We search for the biaxial strain in the (001) plane that sets the in-plane stress of Fe (bcc) to 2.8 GPa within 0.5 GPa. Each run uses LDA in VASP. Calculations are available only at -1.6, -0.8, +0.8 and +1.6 %.

We begin with −0.8 %, which gives −2.6 GPa.
The result to date is too low. The next step follows from the fact that more stretching needs more tensile stress. Setting +0.8 % gives 2.7 GPa.
This agrees with the target within the tolerance, and the search ends.